To find the thickness of a film with (110) faces giving GaSb (zinc blende) an ionisation energy of 5.051 eV (tolerance 0.006 eV), a series of PBE0@PBE calculations was run in GPAW 26.7.0. Geometry relaxation had been carried out with LDA and was not repeated here. Calculations are available only at the following settings: 4.3, 8.6, 12.8 and 17.1 Å.

A first calculation at 12.8 Å yields 5.070 eV. This is above the target. Since one run does not show which direction to take, a second run is made at 17.1 Å. It gives 5.055 eV. This meets the target of 5.051 eV within the tolerance, and the search stops here.